Pressure as a handle on the mean nearest-neighbour distance of Y (hcp)

Which pressure gives Y (hcp) a mean nearest-neighbour distance of 3.49 Å, within 0.01 Å? Calculations with PBE in VASP 6.6.1 will tell us. Before guessing, remember that the setting can only be 0, 2, 4 and 8 GPa, because those are the runs we are able to do.

At 8 GPa, the first calculation comes out at 3.36 Å. We are too low at this point. The physics helps here: pressure usually brings the atoms closer together. So we move to 2 GPa, and that gives 3.49 Å. Close enough to 3.49 Å, and the search ends after two runs.